Among 13 crystals that contain carbon, one with a mean nearest-neighbour distance of 2.25 Å (tolerance 0.01 Å) is sought. The mean nearest-neighbour distance is calculated candidate by candidate using PET-OMat-S in UPET. Each candidate's mean atomic mass is available beforehand and is given in the table.

```
candidate,mean atomic mass (u)
W2SiC (R-3m),101.94
ZrHf6C4N3 (R3m),89.44
HfV2C3 (Immm),52.73
FeAgC2O6 (R-3),28.37
BaV2C2 (P4mm),52.65
Rb2PtC2 (P-3m1),78.01
Si4GeSnPbC5 (Cm),47.58
TiTaC2 (P4/mmm),63.21
TaVBe2C2 (P-6m2),45.66
ZrHfCN (Pm),73.93
GeSn5C4 (Imm2),71.42
WMoC2 (P-3m1),75.95
TiCrCN (Cm),31.47
```

In earlier results for crystals that contain carbon, those with a higher mean atomic mass have mostly had a larger mean nearest-neighbour distance. This trend, which holds for crystals that contain carbon, is used to guide the choice.

First, HfV2C3 is calculated: 2.12 Å. Since this lies below the target, the next candidate is TiTaC2, with a higher mean atomic mass of 63.21 u. It gives 2.20 Å. On a linear estimate, the target corresponds to a mean atomic mass near 69.76 u. Among the remaining crystals GeSn5C4 is closest, at 71.42 u, and its result is 2.26 Å. With this result the crystal sought has been found, and the search ends.